The aim is to find, among 10 crystals of the CsCl type that contain cobalt, one with a formation energy of -0.313 eV/atom to within 0.040 eV/atom. Each candidate was calculated in turn with WC in GPAW. From earlier calculations, the candidates have the following mean nearest-neighbour distances:

| candidate | mean nearest-neighbour distance (Å) |
|---|---|
| CoPt | 2.5816 |
| CoAg | 2.6143 |
| GaCo | 2.4757 |
| FeCo | 2.4348 |
| CoRu | 2.5082 |
| CoSn | 2.6936 |
| AlCo | 2.4533 |
| TiCo | 2.5517 |
| CoGe | 2.5052 |
| CoPb | 2.8122 |

Earlier results for crystals of the CsCl type that contain cobalt suggest that the formation energy is mostly higher where the mean nearest-neighbour distance is larger, and the search uses this as a guide.

For CoPt, the first candidate, the formation energy is 0.122 eV/atom. That is too high, so next is a crystal with a smaller mean nearest-neighbour distance: AlCo, at 2.4533 Å. It gives -0.620 eV/atom. From the last two runs, a linear estimate points to a mean nearest-neighbour distance of about 2.5064 Å. CoGe, with 2.5052 Å, is closest among the rest and yields -0.090 eV/atom. The last two results, taken on a straight line, point to a mean nearest-neighbour distance near 2.4834 Å. Next is GaCo, closest at 2.4757 Å. It gives -0.312 eV/atom. This meets the target of -0.313 eV/atom, so it is the crystal in question.